This search asks at which pressure the change in volume per atom of BeSO4 (I-4) reaches −17.9 %, within 0.6 %. PET-OMAD-S calculations in UPET 0.3.1 answer it. For this question, the data set offers runs at 2, 4, 6 and 8 GPa and nowhere else.

The search begins at 6 GPa, which gives −14.5 %.

That is too high, and one run does not show which way to go, so a second run follows at 2 GPa. It gives −6.1 %.

From a linear estimate through the last two points, the target lies near 7.6 GPa. We take 8 GPa, the nearest setting, and get −17.6 %.

The result is close enough to the target, and no further run is needed.

This table collects the runs described so far and keeps their order of execution.

| pressure (GPa) | change in volume (%) |
|---|---|
| 6 | −14.5 |
| 2 | −6.1 |
| 8 | −17.6 |